I look among 11 crystals of space group P2_1 for one with a band gap of 3.8 eV, to within 0.1 eV. Each candidate is calculated in turn with LDA in GPAW 26.7.0. Structure relaxation was done earlier, with PBEsol.

The mean atomic mass is already known for every candidate:

```
candidate     mean atomic mass (u)
SnSiO4                       35.13
WMoO6                        46.97
YAlGaN3                      37.94
WMoS6                        59.02
TiGeN2O                      32.90
WMoSe6                       94.20
SiGeN2O                      28.95
Co2SbAsSe2                   78.75
Al2GaInSbAs3                 73.13
NiRuSi2                      53.98
Cr2GaAs                      62.16
```

I go by a trend from earlier results for crystals of space group P2_1: the ones with a higher mean atomic mass mostly have a smaller band gap.

1. Run 1 is Cr2GaAs, giving 0.0 eV.
2. Since the value is too low, I pick TiGeN2O, whose mean atomic mass is lower at 32.90 u. Result: 2.5 eV.
3. Too low, so next a crystal with a lower mean atomic mass: SiGeN2O, at 28.95 u. It gives 3.8 eV.

It matches 3.8 eV within the tolerance, so this is the crystal I wanted.